# Searching crystals of space group Cmce for a target volume per atom

This section searches 10 crystals of space group Cmce for one whose volume per atom is 31.8 Å³, within 0.4 Å³. Each candidate is calculated in turn with PBE+U in VASP.

The candidates are listed below together with their known mean atomic masses.

```
candidate   mean atomic mass (u)
KBaMnO3                       47
Mg2V2CrO8                     25
Cs2MnO3                       61
RbBaFeO3                      54
Sr4V2O7                       43
Cs2CrO3                       61
Rb2CrO3                       45
Ba4GdAs2P2                   102
Ca4Fe2O7                      30
RbBaMnO3                      54
```

In earlier results for crystals of space group Cmce, a larger volume per atom is mostly found together with a higher mean atomic mass. This helps in picking the next candidate.

The search starts with Cs2CrO3, which gives a volume per atom of 23.0 Å³.

With the value too low, a candidate with a higher mean atomic mass follows. Ba4GdAs2P2, whose mean atomic mass is 102 u, gives 32.0 Å³.

With this, the search has found the crystal it was looking for after two runs.